For Ga2O3 (R-3c), the share of Ga replaced by In is sought at which the lattice parameter c equals 13.633 Å to within 0.060 Å. Each run uses PBE in the unnamed plane-wave code. Calculations are available only at 0, 25, 50, 75 and 100 %.

We start at 50 %, which gives 14.029 Å.

This exceeds the target. A second run at 0 % is needed to find the direction, and it gives 13.623 Å. The result lies within the tolerance, so the search stops here.